Which biaxial strain in the (0001) plane brings the maximum zone-centre phonon frequency without LO shift of Cd3TeS2 (P3m1) to 305 cm⁻¹, within 1 cm⁻¹? Calculations with LDA, done in VASP, settle this. Calculations can be done at -3, -2, -1 and 0 % and at no other setting.

First run at 0 %. Result: 297 cm⁻¹.

The value from the first run is too low. That run used an extreme setting, so only one direction is left. We take −2 % next. The result is 305 cm⁻¹.

This matches 305 cm⁻¹ within the tolerance. The search stops after two runs.